The question is at which biaxial strain in the (010) plane the volume per atom of RhRu (C2) comes to 13.773 Å³, within 0.020 Å³. The runs use r2SCAN in VASP 6.6.1. Only the settings -1, -0.5, 0, +0.5 and +1 % can be computed.

The search starts at 0 %. The result is 13.641 Å³.
The value so far is too low. Since stretching a crystal usually gives it more volume, the next setting is +1 %. It gives 13.822 Å³.
From the last two runs, a straight line puts the target at about +0.73 %. At +0.5 %, the closest setting, the run gives 13.731 Å³.
The search ends without a match. The target 13.773 Å³ lies between the results for +0.5 % and +1 %. These are neighbouring settings. Both results miss the tolerance. Setting +0.5 % comes closest, at 13.731 Å³. Linear interpolation gives about +0.73 %.